### A prescribed in-plane stress for PdSn (Pnma) and the biaxial strain in the (100) plane required to reach it

Calculations with r2SCAN, performed with VASP 6.6.1, are used to establish at which biaxial strain in the (100) plane the in-plane stress of PdSn (Pnma) comes to 1.6 GPa within 0.2 GPa. The settings open to calculation are restricted to -2, -1, +1 and +2 %.

The search is begun at +1 %, where 0.9 GPa is obtained. The value obtained so far is too low. Since more stretching needs more tensile stress, the next run is made at +2 %, which gives 1.6 GPa. The deviation from the target of 1.6 GPa is within the tolerance, so the search stops here, after two runs in all.